**Finding the strain along [001] under uniaxial stress that gives Al2SiO5 (Pnma) a set band gap**

VASP calculations with PBEsol guide the search. The target is a band gap of 5.004 eV for Al2SiO5 (Pnma), within 0.004 eV. We vary the strain along [001] under uniaxial stress. Our data set gives results at -1, 0, +1 and +2 % only.

Run one uses 0 % and yields 4.989 eV. The result lies too low. A single run cannot show the trend. We test +1 % and get 4.960 eV. The value moves away from the target. We go the other way, to -1 %. The result is 5.007 eV. The result is within the tolerance, so no further run is needed. To hit 5.004 eV exactly, the setting would be about -0.83 %, by interpolation between the runs.

The table below gives the runs in the sequence they were made.

```
strain (%),band gap (eV)
0,4.989
1,4.960
-1,5.007
```